Mean nearest-neighbour distance of CdCu2GeTe4 (I-4) as a function of biaxial strain in the (110) plane

Sought here is the biaxial strain in the (110) plane at which CdCu2GeTe4 (I-4) attains a mean nearest-neighbour distance of 2.633 Å, within 0.001 Å, as calculated with PBE in the unnamed code. Runs are restricted to -0.75, 0, +0.75 and +1.5 %, and no intermediate settings can be computed.

A first run at -0.75 % results in 2.623 Å. It is known that stretching a crystal usually moves its atoms apart. As the current value is too low, the next setting is +0.75 %, and it gives 2.640 Å. The last two runs, joined by a straight line, point to about +0.13 %. Taking the nearest setting, 0 %, gives 2.633 Å. The target of 2.633 Å is met within the tolerance, and no further runs are needed.